This brief seeks the biaxial strain in the (0001) plane that brings the mean nearest-neighbour distance of Zn3SeS2 (P3m1) to 2.3257 Å within 0.0020 Å, using PBEsol in GPAW. No settings other than -4.5, -3, -1.5 and 0 % are available for calculation.

First run: 2.3124 Å at -3 %.

With the result too low and given that stretching a crystal usually moves its atoms apart, the search moves to -1.5 %: 2.3253 Å. That is close enough to 2.3257 Å, and the search finishes here.